Runs with RPBE in VASP are used to find the biaxial strain in the (001) plane at which SrCaTiO4 (I4mm) reaches a minimum direct gap of 2.211 eV. A deviation of up to 0.005 eV is accepted. These calculations start from structures already relaxed with PBE. The runs are limited to -3, -2, -1 and 0 %.

We start at 0 %. The result is 2.142 eV. The first run at an extreme setting gave a value that was too low. This leaves settings on one side only. We therefore try −2 %. The result is 2.209 eV. This is close enough to the target of 2.211 eV. The search is complete.